# Search among films that contain aluminium for a crystal with a set electron affinity

The question addressed is which of 11 films that contain aluminium has an electron affinity of 3.580 eV, within 0.060 eV. The electron affinity is calculated one candidate at a time with HSE06@PBE in GPAW. Prior to these calculations, all structures were relaxed with PBEsol. Earlier calculations provide the band gap of every candidate, as shown below.

| candidate | crystal structure | film | band gap (eV) |
|---|---|---|---|
| NaLiAl2O4(010) | C2/m | 4.3 Å | 4.06 |
| Al3GaO6(100) | – | 12 Å, Ga at the surface | 5.53 |
| AlGaPN(010) | Cm | 8.7 Å | 1.66 |
| Al2InAs2P(010) | Cm | 6.1 Å | 1.04 |
| Li2AlGaO4(010) | C2/m | 7.1 Å | 4.34 |
| Al6SbAs5(10-10) | P31m | 12.2 Å | 1.98 |
| AlBP2(11-20) | P3m1 | 13.9 Å | 1.17 |
| Al3In3SbAs3P2(10-10) | P31m | 6.2 Å | 1.47 |
| Al2BAs3(11-20) | P3m1 | 9.5 Å | 1.14 |
| Al5As4P(100) | I-4 | 17.8 Å | 0.79 |
| AlGaSbP(11-20) | – | 8 Å, Sb at the surface | 0.66 |

Among films that contain aluminium, a larger band gap has mostly been found together with a smaller electron affinity in earlier results. The choice of the next candidate is guided by this.

1. A first calculation was made for Al2InAs2P(010), giving 4.680 eV.
2. Since the result was too high, Li2AlGaO4(010) was chosen next for its larger band gap of 4.34 eV. A value of 2.773 eV was obtained.
3. To bring the result up, a candidate with a smaller band gap is needed. The next calculation is for Al6SbAs5(10-10), with a band gap of 1.98 eV, and gives 3.619 eV.

This is the crystal that was looked for, and no further candidates are examined. In total, three runs were required.